What pressure puts the density of ZnCrFeHg (P4mm) at 10.578 g/cm³? Within 0.030 g/cm³ is good enough. We try settings one by one with PBEsol in VASP. The choices are 0, 2, 4, 6 and 8 GPa. Those are the only settings we can run.

First run: 8 GPa. Result: 11.230 g/cm³.
Our value is too high. Because pressure raises the density, the next step is 4 GPa. It gives 10.922 g/cm³.
Put a straight line through those two points. The target sits at roughly −0.5 GPa. We run 0 GPa, the nearest setting, and get 10.582 g/cm³.
This one is within the tolerance. So we are finished. It took three runs.